### Selecting one of the gallium-doped crystals by its maximum gap near the Fermi level

The maximum gap near the Fermi level is to be calculated with GFN1-xTB in tblite 0.8.0, one crystal at a time, until one of 12 gallium-doped crystals is found with a value of 1.8 eV, within 0.1 eV.

The distance to the site's neighbours of each candidate is known from earlier calculations and is listed in the table below.

\begin{tabular}{lrrr}
\hline
candidate & crystal structure & defect & mean distance to neighbours (Å) \\
\hline
GeC & P3m1 & Ga-doped, cell of 30 atoms & 2.0737 \\
GeSiC2 & R3m & Ga-doped, cell of 28 atoms & 2.1189 \\
Si3SnC4 & P-43m & Ga-doped, cell of 32 atoms & 2.0758 \\
Si4GeC5 & P3m1 & Ga-doped, cell of 40 atoms & 2.0801 \\
Si5SnC6 & Pm & Ga-doped, cell of 24 atoms & 2.0816 \\
SiGe & zinc blende & Ga-doped, cell of 32 atoms & 2.5390 \\
Si2GeN4 & Cc & Ga-doped, cell of 28 atoms & 1.9655 \\
Si3PbC4 & P3m1 & Ga-doped, cell of 32 atoms & 2.0732 \\
Si4SnC5 & P3m1 & Ga-doped, cell of 30 atoms & 2.1098 \\
Si7Ge3 & R3m & Ga-doped, cell of 30 atoms & 2.5347 \\
Si5Ge6Sn & C2 & Ga-doped, cell of 48 atoms & 2.5451 \\
Si5GeN8 & R-3m & Ga-doped, cell of 28 atoms & 2.0620 \\
\hline
\end{tabular}

The choice of candidates is guided by a trend seen in earlier results for gallium-doped crystals: where the distance to the site's neighbours is larger, the maximum gap near the Fermi level is mostly smaller.

We start with Ga-doped Si3PbC4. Its maximum gap near the Fermi level comes out as 1.4 eV. Because the last result falls short of the target, Ga-doped Si2GeN4 is taken next for its smaller distance to the site's neighbours of 1.9655 Å. Its result is 3.5 eV. The straight line through the two latest results reaches the target at a distance to the site's neighbours near 2.0527 Å, so Ga-doped Si5GeN8, at 2.0620 Å the nearest remaining choice, is calculated next. It gives 1.8 eV. With this the search is complete. This crystal meets the target of 1.8 eV within the tolerance.